Which of 13 crystals of space group Cm that contain selenium comes to a formation energy of -0.276 eV/atom, within 0.020 eV/atom, was determined through successive PBE+D3(BJ) calculations in Quantum ESPRESSO, one candidate per run. The volume per atom of each candidate is known from earlier calculations and is listed in the following table.

```
candidate      volume per atom (Å³)
BiSbSe3                      26.695
Bi2Sb2Te4SeS                 30.097
GaAuSeS                      21.340
AlGa2In3Se6                  24.108
Bi3Sb3Te6SeS2                29.877
InSb3Te3Se3                  28.513
Bi2Sb2TeSe4S                 27.805
Sb4Te5Se                     30.093
In6TeSe4S                    26.293
AlInSe2                      23.823
GaInSeS                      23.073
Al2GaIn3Se6                  23.727
Bi3Sb3Te6Se2S                30.251
```

For crystals of space group Cm that contain selenium, earlier calculations indicate that the formation energy is mostly higher where the volume per atom is larger. The search made use of this. The initial candidate, Bi3Sb3Te6Se2S, has a calculated formation energy of -0.249 eV/atom. The value being too high, the search turns to Bi3Sb3Te6SeS2, which has a smaller volume per atom (29.877 Å³). Its calculated value is -0.259 eV/atom. Its result meets the target of -0.276 eV/atom within the tolerance, which identifies it as the crystal sought.